At which pressure does the maximum zone-centre phonon frequency without LO shift of Sc2PBr (P4/mmm) reach 227 cm⁻¹, within 5 cm⁻¹? We answer this with PBE calculations in CP2K. Runs can be performed at 0, 4, 8 and 12 GPa, but not at any intermediate setting.

Starting at 0 GPa, we obtain 195 cm⁻¹. A value that is too low at an end setting leaves only one direction open. Moving that way, we try 4 GPa next and find 218 cm⁻¹. The last step went the right way but not far enough, so we go on to 8 GPa, which gives 243 cm⁻¹. The target of 227 cm⁻¹ lies between the results for 4 GPa and 8 GPa, which are neighbouring settings, but neither is within the tolerance. The closest is 4 GPa, with 218 cm⁻¹. A straight line between the two results reaches the target at about 5.4 GPa.